Which of the crystals that contain yttrium has the wanted formation energy

Here the question is which of 12 crystals that contain yttrium gives a formation energy of -2.01 eV/atom. A deviation of 0.08 eV/atom is allowed. The formation energy is calculated candidate by candidate, using LDA in VASP.

We start from known values. Earlier calculations give the mean nearest-neighbour distance of all candidates, listed here.

| candidate | structure | mean nearest-neighbour distance (Å) |
|---|---|---|
| YInF6 | P4/mmm | 2.0772 |
| LiYS2O8 | Amm2 | 1.5899 |
| YH3O3 | P6_3/m | 1.1798 |
| YInPt | P-62m | 2.8277 |
| YScGaInN4 | P2/m | 2.2561 |
| ThY3N4 | Pm-3m | 2.4550 |
| DyY | WC type | 3.4056 |
| YAlGaN3 | Cm | 1.9504 |
| LuYN2 | P4/mmm | 2.3721 |
| YInAg3Au | R3m | 2.8522 |
| Y2Sc6AlInN10 | P1 | 2.1626 |
| YAl5N6 | P4/mmm | 1.9634 |

Earlier results for crystals that contain yttrium show a trend. Those with a larger mean nearest-neighbour distance mostly have a higher formation energy. This guides the choice.

The first calculation is for YInF6. It gives a formation energy of -3.47 eV/atom. The value falls short. So the search moves to a larger mean nearest-neighbour distance. Next is YInAg3Au, with 2.8522 Å. It yields -0.36 eV/atom. The last two results define a straight line. That line meets the target at a mean nearest-neighbour distance near 2.4410 Å. So ThY3N4 is next, at 2.4550 Å. It yields -2.05 eV/atom. The search ends here. This crystal is the one sought.